Let's search 15 crystals that contain aluminium for one whose volume per atom comes to 24.00 Å³, within 0.50 Å³, calculating one candidate at a time with r2SCAN in VASP.

Each candidate comes with a known mean atomic mass:

| candidate | mean atomic mass (u) |
|---|---|
| YAl3O6 (C2/m) | 26.58 |
| La2LuAlO6 (P-6m2) | 57.58 |
| AlAg3 (Pmmn) | 87.65 |
| AlGaAsP (Cm) | 50.65 |
| AlCu3 (Fm-3m) | 54.41 |
| La4Al3FeO12 (Im-3m) | 44.22 |
| AlGa4As5 (R3m) | 68.05 |
| AlGa2N3 (R3) | 34.74 |
| Al3As2N (I-4m2) | 40.80 |
| HfNbAlN3 (P-3m1) | 56.73 |
| AlGaAu2Se4 (I-4) | 100.82 |
| Al3Cu2 (P-3m1) | 41.61 |
| Al2Ga2InN5 (Cm) | 37.83 |
| AlGa2P3 (Cm) | 43.23 |
| Al2InBN4 (Cm) | 29.45 |

Earlier results for crystals that contain aluminium show that those with a higher mean atomic mass mostly have a larger volume per atom, so we use that to choose. We start with Al2InBN4, whose volume per atom comes out as 10.52 Å³. Below the target. Next is AlAg3, whose mean atomic mass is higher at 87.65 u, giving 16.63 Å³. The result lies below the target. The next candidate therefore has a higher mean atomic mass, namely AlGaAu2Se4 at 100.82 u, and gives 24.35 Å³. So the search is over, since this crystal is the one being looked for.